**Tuning the mean nearest-neighbour distance of TaMoS4 (single layer) by biaxial strain in its plane**

The aim is the biaxial strain in its plane at which TaMoS4 (single layer) has a mean nearest-neighbour distance of 2.428 Å, within 0.002 Å. Runs with PBEsol in Quantum ESPRESSO 7.5 are used to find it. The available settings are limited to 0, +1.5, +3 and +4.5 %.

The search starts at 0 %, which gives 2.413 Å. So far the value was too low. The next setting, +3 %, lies on the side indicated by the fact that stretching a crystal usually moves its atoms apart. Its result was 2.434 Å. A straight line through the last two runs reaches the target at about +2.1 %. The nearest available setting, +1.5 %, gives 2.423 Å. Settings +1.5 % and +3 % are next to each other and their results enclose the target of 2.428 Å. Neither is close enough. The closer of the two is +1.5 %, at 2.423 Å. On a straight line between them, the target lies near +2.2 %.